At which biaxial strain in the (010) plane does the volume per atom of Si3Ge3N8 (Pm) come to 11.56 Å³, within 0.03 Å³? Calculations with PET-MAD-S 1.6 in UPET answer this. Runs are available only at the following settings: -0.8, 0, +0.8 and +1.6 %.

The first run, at 0 %, gives 11.33 Å³.
At this point the value is too low. We know that stretching a crystal usually gives it more volume. Following that, the next choice is +0.8 %, and the result is 11.47 Å³.
The last two runs, joined by a straight line, give an estimate of about +1.31 %. The next run therefore goes to +1.6 %, the nearest available setting, giving 11.61 Å³.
Here the search runs out of settings. The result for +0.8 % and the result for +1.6 % sit on either side of 11.56 Å³, but neither is within the tolerance. Of the two, +1.6 % comes closest with 11.61 Å³. Joining the two results with a straight line reaches 11.56 Å³ near +1.31 %.